### How to pick, from crystals that contain gallium, a crystal with a chosen effective electron mass

Using OFR2 in VASP, we calculate the effective electron mass of one candidate at a time, looking among 9 crystals that contain gallium for one that gives 1.04 mₑ within 0.04 mₑ.

Here is the band gap for each candidate, as found in earlier calculations.

| candidate | structure | band gap (eV) |
|---|---|---|
| Al2GaCd3As3Se3 | Cm | 1.06 |
| GaCd2AgSe4 | I-42m | 0.59 |
| Nb2GaInO8 | P2 | 3.23 |
| Ga3BP2N2 | P-4m2 | 0.30 |
| NbGaO4 | P2/c | 3.16 |
| AlGaAu2S4 | I-4 | 0.50 |
| AlGaAg2O4 | P-3m1 | 1.14 |
| Na2AlGaS4 | I-4 | 3.33 |
| AlGaAg2O4 | P-6m2 | 1.05 |

For crystals that contain gallium, earlier results suggest that a larger band gap usually goes with a larger effective electron mass. This helps us decide which candidate to try. To begin, we take AlGaAg2O4 (P-6m2), which gives 0.44 mₑ. The result is below the target. Following the rule of thumb, we move to a larger band gap and choose NbGaO4 (3.16 eV), which gives 1.07 mₑ. This is within the tolerance of the target, so this crystal is the one we were looking for.